Here is the search for a volume per atom of 29.35 Å³, within 0.90 Å³, among 11 crystals of space group P-3m1. The volume per atom was calculated for one candidate at a time, with PBE+D3(BJ) in the unnamed plane-wave code. For guidance, the table below gives the known mean atomic mass of each candidate.

```
candidate  mean atomic mass (u)
InSe8                      83.0
PtTe2                     150.1
RbAs8                      76.1
LiSe2                      55.0
SnO2                       50.2
SrCdCl4                    57.0
Si                         28.1
YPt2S4                     86.8
InSe                       96.9
Te                        127.6
Ga2O3                      37.5
```

Past results for crystals of space group P-3m1 show the mean atomic mass and volume per atom rising together for the most part, with a higher mean atomic mass generally meaning a larger volume per atom. That shaped the order of the search.

1. For InSe8, the first candidate, the volume per atom came out as 23.61 Å³.
2. The value falls short, which calls for a higher mean atomic mass. InSe, with 96.9 u, gave 29.94 Å³.

So this is the crystal in question, and the search ended after two runs.